At which pressure does the shear modulus of NbFeSb (half-Heusler) reach 91 GPa, within 1 GPa? We answer this with calculations using PBEsol in VASP. The runs are limited to 0, 3, 6 and 12 GPa.

We begin with 6 GPa. This gives 95 GPa.

We are above the target. With one run, the trend is unknown. The next run is at 3 GPa and gives 91 GPa.

The value lies within the tolerance. We stop after two runs.